Calculations with OFR2 in VASP 6.6.1 are used to find the shear strain between [001] and [110] at which the band gap of SrTiO3 (cubic perovskite) equals 1.92 eV to within 0.01 eV. Only 0, +1.5, +3 and +4.5 % are available as settings for the runs.

Starting at 0 %, the result is 1.96 eV. Setting +1.5 % was chosen next. The first run, at the end of the available range, had given a value above the target, which leaves only settings on one side. The run with +1.5 % gives 1.92 eV. This agrees with the target within tolerance, which ends the search.